# Finding the right volume per atom for a chosen pressure in GaN (zinc blende)

We look for the volume per atom that gives GaN (zinc blende) a pressure of -6 GPa, within 1 GPa. Each run is a revPBE+D3(BJ) calculation in the unnamed plane-wave code. Runs were possible at a fixed set of settings only. These were 11.215, 11.672, 11.902 and 12.131 Å³.

A first calculation at 11.672 Å³ gives -3 GPa.

The current value is too high. Here the physics helps, since a smaller volume means a higher pressure. The next setting is therefore 12.131 Å³. It gives -9 GPa.

Fitting a straight line to the last two runs gives about 11.90 Å³. So the next run is at 11.902 Å³. It gives -6 GPa.

The target is reached, and the search ends after three runs.

The table below lists every run described above, in the order they were made.

\begin{tabular}{lr}
\hline
volume per atom (Å³) & pressure (GPa) \\
\hline
11.672 & -3 \\
12.131 & -9 \\
11.902 & -6 \\
\hline
\end{tabular}